# Which of the crystals of three elements has the wanted transverse speed of sound

Among 15 crystals of three elements, which one has a transverse speed of sound of 4.00 km/s to within 0.10 km/s? We calculate the transverse speed of sound with PET-MAD-S 1.6 in UPET, taking one candidate at a time.

For every candidate we already know the mean atomic mass, as given in the following table.

```
candidate  structure  mean atomic mass (u)
Ga5GePb2        P3m1                 104.5
TiVSi2          R-3m                  38.7
Ca2AuN           R3m                  72.8
Si21Ge2Sn       Cmm2                  35.6
Ga6AsN5         P31m                  46.9
AgPN2          I-42d                  41.7
Al3Sb2As       I-4m2                  66.6
TiSi4C5          R3m                  22.0
YHfRu2        P4/mmm                 117.4
Pd6SiGe2         P-6                  90.2
Sc4InN5         R-3m                  36.5
LiAgH3           R3c                  23.6
SrCdSi         P-6m2                  76.0
La4SbP3        Pm-3m                  96.3
AlIn2F9        P-3m1                  35.6
```

We know from earlier results that, within crystals of three elements, a higher mean atomic mass usually comes with a lower transverse speed of sound, and we let this guide the choice.

1. Our first calculation is for Ca2AuN, and the result is 2.29 km/s.
2. We are below the target, so a crystal with a lower mean atomic mass comes next. For Si21Ge2Sn, with 35.6 u, the value is 3.96 km/s.

Since the result falls within the tolerance, the search ends with this crystal.